The mean nearest-neighbour distance of HfPtS4 (P2/m) as a function of biaxial strain in the (100) plane, and where it meets the target

We want to find the biaxial strain in the (100) plane at which HfPtS4 (P2/m) has a mean nearest-neighbour distance of 2.452 Å, within 0.001 Å. The runs are done with optB88-vdW, using CP2K. The calculations are limited to a fixed set of settings, namely -3.6, -2.4, -1.2 and 0 %, and no values in between are available.

At −1.2 %, the starting point, the result is 2.460 Å. The value so far is too high. Since stretching a crystal usually moves its atoms apart, the next setting should lie on the side this indicates, and so we take −3.6 %, which gives 2.450 Å. The target lies between the results at −3.6 % and −1.2 %, so we try −2.4 %, which lies between them. It gives 2.455 Å. Between the neighbouring settings −3.6 % and −2.4 % the result passes the target of 2.452 Å, yet neither run falls within the tolerance. The best we have is −3.6 %, which gives 2.450 Å. If we interpolate linearly, the target corresponds to about −3.1 %.